Finding the thickness of a film with (100) faces that gives IrO2 (rutile) the wanted density of states near the Fermi level

Goal: the thickness of a film with (100) faces that brings the density of states near the Fermi level of IrO2 (rutile) to 0.653 states/eV per atom, within 0.010 states/eV per atom. Each run is a calculation with PBEsol in Quantum ESPRESSO. For reference, the settings that can be run are 4.5, 9, 13.5 and 17.9 Å. Values in between cannot be computed directly.

I start at 4.5 Å, which gives 0.918 states/eV per atom. The starting point was the extreme setting, and the value it produced was too high. Because no setting lies further out, the remaining candidates are all on one side. Running 13.5 Å gives 0.709 states/eV per atom. The value changed the right way but not enough, so I go on to 17.9 Å, which gives 0.657 states/eV per atom. This meets the target of 0.653 states/eV per atom within the tolerance, which ends the search.

For reference, here are all of these runs in the order they were carried out.

| thickness (Å) | DOS within 0.2 eV of the Fermi level (states/eV per atom) |
|---|---|
| 4.5 | 0.918 |
| 13.5 | 0.709 |
| 17.9 | 0.657 |